How the pressure is chosen to give Hf2SiC (R-3m) a wanted lattice parameter c

Here it is shown how the pressure can be found at which the lattice parameter c of Hf2SiC (R-3m) equals 19.553 Å to within 0.020 Å. Each run is a calculation with MACE-MPA-0 in MACE 0.3.16. It should be kept in mind that runs are possible at 0, 2, 4 and 8 GPa and at no other settings.

The search is started at 8 GPa, where 19.288 Å is obtained.

The result obtained so far is too low. This can be corrected by using the fact that pressure usually shortens the lattice parameters. On that basis 2 GPa is chosen, giving 19.547 Å.

The result is close enough to the target, 19.553 Å, and no further runs are needed. In total, two runs were made.